This section identifies which of 11 crystals of three elements has a c-axis lattice thermal conductivity at 300 K of 2.18 W/(m K), within 0.50 W/(m K). We calculated candidates one by one with r2SCAN in the unnamed code. Earlier calculations provide the transverse speed of sound for all candidates. The table lists them.

```
candidate        transverse speed of sound (km/s)
GaAgSe2 (I-42d)                              1.75
Ga5InAs6 (P3m1)                              2.82
CdPbAs2 (I-42d)                              1.79
CaWO4 (I4_1/a)                               2.50
InCuSe2 (I-42d)                              2.02
BaWO4 (I4_1/a)                               2.04
Zr2N2O (I4/mmm)                              3.10
InCuSe2 (P-4m2)                              2.03
ScInO3 (R32)                                 3.66
Cd2HgS3 (P3m1)                               1.70
MgHg4S5 (I-4m2)                              1.56
```

For crystals of three elements, earlier results show that the c-axis lattice thermal conductivity at 300 K is mostly higher where the transverse speed of sound is higher. The search made use of this.

The first candidate is MgHg4S5. Its c-axis lattice thermal conductivity at 300 K is 0.64 W/(m K).

The value is too low. The next candidate, GaAgSe2, has a higher transverse speed of sound of 1.75 km/s and gives 0.92 W/(m K).

The linear estimate for the transverse speed of sound is 2.60 km/s. Among those left, CaWO4 is closest, at 2.50 km/s. Its value is 2.60 W/(m K).

This crystal meets the target of 2.18 W/(m K), and the search ends.